The question considered here is which pressure brings the density of GaBPN (P3m1) to 4.702 g/cm³, to within 0.020 g/cm³. It is answered by calculations in Quantum ESPRESSO with PBE. Runs were possible at 0, 5, 10 and 15 GPa only, and the discussion below is confined to these settings.

As a starting point, the calculation at 0 GPa gives 4.335 g/cm³.

At 10 GPa, the calculation gives 4.589 g/cm³. This setting was selected because the preceding value was too low and because pressure raises the density.

From the last two runs, a linear estimate gives about 14.4 GPa. Of the available settings, 15 GPa lies closest, and it yields 4.702 g/cm³.

This is sufficiently close to the target value of 4.702 g/cm³, and the search ends here.